The task is to bring the mean nearest-neighbour distance of LiC (Immm) to 1.732 Å, within 0.002 Å, by changing the biaxial strain in the (001) plane. Each run is a MACE-MPA-0 calculation in MACE 0.3.16. The available settings are 0, +1.5, +3 and +4.5 %. Runs at any other setting are not possible.

We start at 0 %. The result is 1.709 Å.

So far the result is too low. Because stretching a crystal usually moves its atoms apart, the next setting is +3 %. It gives 1.732 Å.

The value matches 1.732 Å within the tolerance, and no further run is needed.